We seek the pressure at which AlGa6Sb7 (Imm2) has a band gap of 0.81 eV (tolerance 0.03 eV). The band gap is calculated with LAK, using VASP. The available settings are 0, 1.5, 3 and 6 GPa. Runs cannot be performed anywhere else.

Starting at 1.5 GPa, the calculation gives 0.58 eV. The result is too low. To find the direction a second run is needed: at 0 GPa it gives 0.36 eV.

A straight line through the two latest results meets the target near 3.1 GPa, so the next run is at 3 GPa: 0.79 eV. This is within the tolerance of the target, so the search ends here.